At which share of Te replaced by S does the mean nearest-neighbour distance of FeTe2 (Pnnm) come to 2.1878 Å, to within 0.0200 Å? Calculations with PBEsol in VASP 6.6.1 are used to answer this. Calculations are available only at the following settings: 0, 25, 50, 75 and 100 %.

The initial setting is 0 %, and the corresponding result is 2.5151 Å. At the extreme setting used first, the value was too high. This leaves only the settings on one side to be tried. The run at 25 % gives 2.3949 Å.

Linear estimation from the two latest results suggests a setting of about 68 %. The nearest one available, 75 %, returns 2.2500 Å. The straight line defined by the last two runs meets the target at approximately 96 %. The next run is therefore made at 100 %, the nearest available setting, giving 2.1947 Å. This is close enough to the target of 2.1878 Å to satisfy the tolerance. The search therefore ends, having required four runs.